Matching a set maximum zone-centre phonon frequency without LO shift among crystals of space group P3m1

The task is to find, among 14 crystals of space group P3m1, one whose maximum zone-centre phonon frequency without LO shift is 173.2 cm⁻¹ within 20.0 cm⁻¹. Calculations use PBE in the unnamed plane-wave code, one crystal at a time. Already available for all candidates is the mean atomic mass:

| candidate | mean atomic mass (u) |
|---|---|
| AlBSbP | 48 |
| GaInSbP | 84 |
| GaInSbAs3 | 89 |
| KTlSnF6 | 53 |
| Mg2Zn2SeS3 | 44 |
| Zn2CdTe3 | 104 |
| Be3Cd3Se5S | 66 |
| Sn2PbTe2Se | 130 |
| ZnCdSe2 | 84 |
| LaY | 114 |
| MgZnTe2 | 86 |
| SrCeO3 | 55 |
| Ga2CO | 42 |
| Al2InAsP2 | 51 |

Earlier results for crystals of space group P3m1 show that those with a higher mean atomic mass mostly have a lower maximum zone-centre phonon frequency without LO shift. This guides the choice here.

1. KTlSnF6 is run first and yields 521.9 cm⁻¹.
2. The result exceeds the target, so the search moves to a higher mean atomic mass: Zn2CdTe3 (104 u) yields 176.3 cm⁻¹.

This crystal is the one looked for, found after two runs.